Here we search for the biaxial strain in the (10-10) plane that brings the band gap of MnCO3 (R-3c) to 3.332 eV within 0.007 eV, using SCAN in VASP 6.6.1. Keep in mind that the structures were not relaxed with the same method: the relaxation was done with r2SCAN. Only -1.5, -1, -0.5 and 0 % can be chosen as settings for a run.

The first run, at -1.5 %, gives 3.233 eV. The first run used a setting at one end of the range, and its value came out too low. That leaves only settings on one side, so the next run uses -1 %, which gives 3.282 eV. From the last two runs, a straight line suggests -0.49 %. We take the nearest available setting, -0.5 %, and obtain 3.333 eV. This matches the target of 3.332 eV within the tolerance, so the search stops after three runs.